**Finding the share of Ge replaced by Si at which Pd2Ge (P-62m) reaches a target volume per atom**

Sought: the share of Ge replaced by Si that brings the volume per atom of Pd2Ge (P-62m) to 14.439 Å³, within 0.050 Å³. Each run uses PET-OMat-S in UPET 0.3.1. Runs are restricted to 0, 33.3, 66.7 and 100 %, and the search is confined to these settings.

The search begins at 0 %, with a result of 15.409 Å³. The search began at the limit of the available settings, and the result there was too high. With only one direction left open, the next run took 66.7 % and returned 14.732 Å³. The last two runs, joined by a straight line, point to about 96 %. At 100 %, the nearest available setting, the result is 14.405 Å³. That result is within the tolerance, and the search stops after three runs.